## Minimum direct gap of Mn2PCl (R-3m) as a function of pressure

The pressure giving Mn2PCl (R-3m) a minimum direct gap of 0.902 eV (within 0.010 eV) is sought. Each run uses PBE in SIESTA 5.4.2. Runs are available only at 0, 1.5, 3, 4.5 and 6 GPa.

Start at 6 GPa. Result: 0.839 eV. Result of the first run is below the target. That run already sat at the limit of the range, so the search can only move one way. 4.5 GPa gives 0.904 eV. The result is close enough to 0.902 eV. Search ends.